Screening of films with (10-10) faces for a target surface energy

Among 11 films with (10-10) faces, we seek a crystal whose surface energy equals 2.3 J/m² to within 0.1 J/m². Candidates are calculated one after the other with PET-OMat-S, using UPET 0.3.1. From earlier calculations, the mean nearest-neighbour distance of the candidates is as follows.

| candidate | crystal structure | film | mean nearest-neighbour distance (Å) |
|---|---|---|---|
| ZrTiN2(10-10) | R-3m | 4.5 Å | 2.006 |
| CaGa2(10-10) | P6_3/mmc | 15.7 Å | 2.825 |
| CrSb(10-10) | NiAs type | 13.9 Å | 2.722 |
| Zr2HfN3(10-10) | P-3m1 | 11.1 Å | 2.179 |
| Ga5InN6(10-10) | P31m | 4.9 Å | 1.906 |
| Fe3Co3NiPd2(10-10) | P31m | 7.7 Å | 2.436 |
| CrGeTe2(10-10) | P-3m1 | 3.6 Å | 2.832 |
| GaSn(10-10) | NiAs type | 11.5 Å | 2.792 |
| ZnHgS2(10-10) | P6_3mc | 6.8 Å | 2.347 |
| RbC8(10-10) | P6/mmm | 17.2 Å | 1.610 |
| YAlNi(10-10) | P-62m | 18.1 Å | 2.649 |

In earlier results for films with (10-10) faces, the mean nearest-neighbour distance and the surface energy mostly move in opposite directions, a larger mean nearest-neighbour distance corresponding to a lower surface energy. This trend directs the search. The first calculation, for ZrTiN2(10-10), yields a surface energy of 2.5 J/m². This is too high, so a crystal with a larger mean nearest-neighbour distance is taken next: Zr2HfN3(10-10), with a mean nearest-neighbour distance of 2.179 Å. It gives 2.3 J/m². The crystal thus meets the target of 2.3 J/m², and no further candidate is examined.